We wanted to find the pressure at which Cu2AgSb (F-43m) had a minimum optical phonon frequency of 52.97 cm⁻¹, give or take 1.00 cm⁻¹. For that we ran r2SCAN in VASP 6.6.1. Only the settings 0, 2, 4 and 6 GPa are admissible for the calculations.

We opened with a run at 0 GPa. It returned 33.84 cm⁻¹.

That first run, at the outermost setting, gave a value that was too low. Nothing lay past it, so we went the other way to 4 GPa, and the result was 52.40 cm⁻¹.

That landed within the tolerance, which ended the search.